For Ga5SbAs4 (R3m), we looked for the strain along [0001] under uniaxial stress at which the transverse strain was -0.38 %, give or take 0.05 %. We ran GFN1-xTB in tblite 0.8.0 at one setting after another. We could only run calculations at -2.4, -1.2, +1.2 and +2.4 %, so we limited the search to these settings.

Our first run was at -2.4 %. It gave 0.62 %.

At this point the value was too high. We knew that a crystal that is stretched in one direction usually shrinks across it, so we chose -1.2 % as the next setting, on the side that this pointed to. It gave 0.30 %.

The last two runs defined a straight line, which met the target at about +1.3 %. We chose +1.2 % as the nearest setting, and it gave -0.28 %.

The last step went the right way but not far enough. We moved further, to +2.4 %, and got -0.55 %.

We had run out of settings to try. The two neighbouring settings +1.2 % and +2.4 % bracketed the target of -0.38 %, yet both missed the tolerance. Of the two, +1.2 % came closer, giving -0.28 %. A linear estimate between them put the target at roughly +1.6 %.